## YH2F (P4/mmm): pressure required for a given band gap

For YH2F (P4/mmm), the pressure giving a band gap of 2.44 eV, to within 0.02 eV, was sought through a series of calculations with PBE in FLEUR. Before these calculations, all structures had been relaxed using PBEsol. Only the settings 0, 1.5, 3 and 6 GPa were open to calculation.

At 0 GPa, the starting point, the result was 2.51 eV. The value from the first run was too high, and that run had already used a setting at the limit of the range. This left settings on one side only. The run with 3 GPa gave 2.35 eV. The straight line through the two most recent results crossed the target near 1.3 GPa. At 1.5 GPa, the nearest available setting, the result was 2.43 eV. This was within the tolerance, and the search ended.